### Finding the share of In replaced by Au at which InSe (R3m) reaches a target gap between filled and empty levels

To find the share of In replaced by Au that brings the gap between filled and empty levels of InSe (R3m) to 0.24 eV (tolerance 0.04 eV), we ran a series of r2SCAN+rVV10 calculations in VASP. Within this study, runs can be made at 0, 7.14, 12.5 and 25 % and at no other setting.

Our initial setting of 25 % gives 0.00 eV. 7.14 % was tried next, because the first run, made at the end of the range of settings, gave a value that was too low and left candidates on one side only. It gave 0.22 eV. This lies within the tolerance, and the search for 0.24 eV ended after two runs.